## Determination of the share of Ba replaced by Sr at which BaClF (P4/nmm) attains a specified band gap

For BaClF (P4/nmm), the share of Ba replaced by Sr is to be found at which the band gap equals 5.56 eV within 0.04 eV. Runs are made with PBE in Quantum ESPRESSO. Only the settings 0, 25, 50, 75 and 100 % can be used for runs.

The initial run is carried out at 0 % and gives 5.44 eV. The first run was made at an extreme of the available settings, and the value obtained was too low. Only the settings on one side therefore remain, and 50 % is taken next. It gives 5.68 eV.

A linear estimate from the last two results places the target near 25 %. The closest setting available is 25 %, which yields 5.50 eV. The search ends without a suitable setting. The neighbouring settings 25 % and 50 % give results on either side of the target, 5.56 eV, and both lie outside the tolerance. The nearest result, 5.50 eV, belongs to 25 %. Linear interpolation places the target at about 33 %.